For SrTiO3 (I4/mcm) I look for the shear strain between [110] and [001] that brings the band gap to 2.454 eV within 0.005 eV. The runs are r2SCAN calculations done in Quantum ESPRESSO. Before these calculations I relaxed the crystal structures with a different method, PBEsol. Calculations can be done at 0, +1.5, +3 and +4.5 % and at no other settings.

The run at 0 % comes first and gives 2.503 eV.
I began at an extreme setting, and the value came out too high. That leaves the settings on a single side, and of these I take +1.5 % next. The result is 2.487 eV.
On a straight line through the last two runs the target lies at about +4.6 %, so I go to +4.5 %, the nearest setting on offer. It gives 2.407 eV.
A straight line through the last two runs reaches the target at about +2.7 %. The nearest setting available is +3 %, which gives 2.455 eV.
With this value inside the tolerance, the search is complete after four runs.